Calculations with PBE, run in Quantum ESPRESSO 7.5, are used to find the share of Se replaced by Te that gives MoSe2 (single layer) a band gap of 1.39 eV within 0.02 eV. Runs can be carried out at the following settings only: 0, 12.5, 62.5, 87.5 and 100 %.

Starting at 87.5 %, the result is 1.10 eV. The result falls short of the target. To find which way to go, a further run is made at 100 %, which gives 1.09 eV.

The last step led away from the target. Turning to the other side, the run at 12.5 % gives 1.39 eV. Since this is within the tolerance, the search is closed, having taken three runs in total.